The question was which of 12 crystals of space group P2_1/c that contain oxygen had a band gap of 5.073 eV, within 0.200 eV. The band gap was calculated for one candidate at a time with PBE0@PBE in GPAW 26.7.0. Before these calculations, all structures had been relaxed with r2SCAN.

The candidates are listed below with their known mean atomic mass.

```
candidate  mean atomic mass (u)
TaNO                      70.32
NaTeHO4                   30.80
HfSnO4                    60.20
K6Si2O7                   26.85
Li2SO4                    15.71
YNbO4                     40.97
WO3                       57.96
NaHSeO4                   23.85
NaHSO4                    17.15
ZrO2                      41.07
ZrHfO4                    55.62
Li2SeO4                   22.41
```

For crystals of space group P2_1/c that contain oxygen, earlier results indicated that the band gap was mostly smaller where the mean atomic mass was higher. This rule guided the search.

1. Li2SeO4 was calculated first. Its band gap was 7.182 eV.
2. To bring the value down, ZrO2 was calculated next, its mean atomic mass being 41.07 u and thus higher. The result was 6.314 eV.
3. Drawing a straight line through the previous two results pointed to a mean atomic mass of about 67.75 u. Among those left, TaNO (70.32 u) was closest. Its result was 3.972 eV.
4. The straight line through the last two points reached the target at a mean atomic mass near 56.57 u. The next candidate was therefore ZrHfO4, whose mean atomic mass is 55.62 u. It gave 6.399 eV.
5. A straight line through the last two results put the target at a mean atomic mass of about 63.65 u. Of the remaining candidates, HfSnO4 came nearest, at 60.20 u, and it gave 5.144 eV.

This crystal matched the target of 5.073 eV, and the search was ended after five runs.